We run VASP with PBEsol at several values of the pressure until the lattice parameter b of AlAgAs2P2 (C2) lies within 0.0010 Å of 4.2884 Å. We restrict the calculations to the settings 0, 0.5, 1 and 1.5 GPa, since the setup admits no others.

We start at 0 GPa and obtain 4.3141 Å.

So far the value is too high. We know that pressure usually shortens the lattice parameters. The next run therefore uses 0.5 GPa and returns 4.3064 Å.

A straight line through the two latest runs points to about 1.67 GPa. The closest available setting, 1.5 GPa, returns 4.2887 Å.

That meets the tolerance, so no further run is needed.